Objective: identify which of 12 crystals of space group Cmmm has a volume per atom of 10.685 Å³, within 0.500 Å³. The volume per atom is calculated for one candidate at a time with PET-OMAD-S in UPET.

The following table gives the mean atomic mass of every candidate, which is available in advance.

| candidate | mean atomic mass (u) |
|---|---|
| HfTa7N8 | 97.3 |
| HfSiSe4 | 87.1 |
| VWSi4 | 57.9 |
| NbSi | 60.5 |
| WSi3O8 | 33.0 |
| HfSiS4 | 55.8 |
| Hg2SnPbS4 | 106.9 |
| Cr2MoO9 | 28.7 |
| CuRu | 82.3 |
| HfSiO4 | 45.1 |
| ZrNb7N8 | 53.4 |
| MgIn2 | 84.6 |

For crystals of space group Cmmm, earlier results indicate that mean atomic mass and volume per atom mostly rise together: a higher mean atomic mass goes with a larger volume per atom. This relation is used to select candidates.

Starting with Hg2SnPbS4, the calculation yields a volume per atom of 22.243 Å³.

To lower the result, ZrNb7N8 is chosen, whose mean atomic mass is lower (53.4 u). Its value is 10.641 Å³.

The result agrees with the target of 10.685 Å³ within the tolerance. This crystal is therefore the one sought, found after two runs.